Goal: among 15 crystals of space group Amm2, find one with an effective electron mass of 0.378 mₑ within 0.040 mₑ. Each candidate is calculated in turn with r2SCAN using VASP. Listed below is the minimum direct gap for each candidate, taken from earlier calculations.

\begin{tabular}{lr}
\hline
candidate & minimum direct gap (eV) \\
\hline
K3Ta2NbB2O12 & 2.954 \\
GaIn3P4 & 0.970 \\
BaCaTi2O6 & 2.793 \\
BaSrTi2O6 & 2.631 \\
HfGeO4 & 5.055 \\
PbZrO3 & 3.360 \\
BaCaSn2O6 & 2.697 \\
Li8SnPbO8 & 2.353 \\
Ag2PtI3Br & 0.830 \\
AlGa2InP4 & 1.734 \\
NaLiMg2F6 & 8.182 \\
Ba2HfTiO6 & 3.437 \\
KHf2AsO6 & 4.175 \\
Zn3CdSeS3 & 1.601 \\
Li8SiSnO8 & 4.089 \\
\hline
\end{tabular}

Guiding the choice is a trend from earlier results for crystals of space group Amm2: those with a larger minimum direct gap mostly have a larger effective electron mass.

Starting with Ba2HfTiO6 gives 2.886 mₑ. Since the result exceeds the target, Ag2PtI3Br follows, with a smaller minimum direct gap of 0.830 eV, and yields 0.374 mₑ. The search ends here, after two runs: this crystal meets the target, 0.378 mₑ.